Among 11 crystals that contain silicon, we look for one whose band gap comes to 3.21 eV, allowing 0.10 eV either way. We calculate the band gap with PBE in CP2K, one crystal at a time. Before these calculations, the crystal structures had been relaxed with r2SCAN. The table below lists the mean atomic mass of each candidate, which is already known:

\begin{tabular}{lrr}
\hline
candidate & structure & mean atomic mass (u) \\
\hline
Si5SnC6 & Pm & 27.60 \\
Si5Ge6Sn & Pm & 57.91 \\
TiNbSi4 & Amm2 & 42.19 \\
Si3Sn9O16 & C222 & 50.31 \\
SrSi6N8 & Imm2 & 24.55 \\
Hf3Si3P8 & C2 & 61.97 \\
Ti3TaSi8 & C222 & 45.77 \\
Ti2SiC & Pmmn & 33.96 \\
Si11C & C2 & 26.75 \\
K2SiF6 & Fm-3m & 24.47 \\
HfTi2V2Si3 & Pmmm & 57.55 \\
\hline
\end{tabular}

Earlier calculations on crystals that contain silicon show a trend that guides our choice: crystals of this kind with a higher mean atomic mass mostly have a smaller band gap. First we take Si11C, for which the band gap is 0.50 eV. Since the value is too low, a crystal with a lower mean atomic mass is chosen next. This is K2SiF6, with 24.47 u, and it gives 7.73 eV. Joining the last two results with a straight line points to a mean atomic mass near 25.90 u. We choose SrSi6N8, whose mean atomic mass of 24.55 u is closest, and get 3.27 eV. This lies close enough to 3.21 eV, so the search ends with this crystal after three runs.